### Finding the biaxial strain in the (001) plane that gives SnSeS (P1) the wanted mean nearest-neighbour distance

At which biaxial strain in the (001) plane does SnSeS (P1) have a mean nearest-neighbour distance of 2.6340 Å? We accept a deviation of 0.0007 Å. The calculations use PET-OMat-S+D3(BJ) in UPET 0.3.1. Pick the setting from this list: -0.5, 0, +0.5 and +1 %. Other values cannot be run.

Run 1 is at 0 %. We get 2.6249 Å. So far the result is too low. We use a known fact here: stretching a crystal usually moves its atoms apart. This points to +1 %, which gives 2.6340 Å. This is within the tolerance, so the search ends.